Using VASP with PBEsol, a series of runs is made to locate the biaxial strain in the (001) plane at which the volume per atom of Fe3Ni (C2/m) matches 10.65 Å³ to within 0.02 Å³. It should be borne in mind that the workflow permits runs at -1.6, -0.8, 0, +0.8 and +1.6 % alone.

Starting at -0.8 % yields 10.76 Å³.
It is known that stretching a crystal usually gives it more volume. With the present value too high, the search therefore moves to -1.6 %, which returns 10.66 Å³.
The target is reached to within tolerance, and the search ends.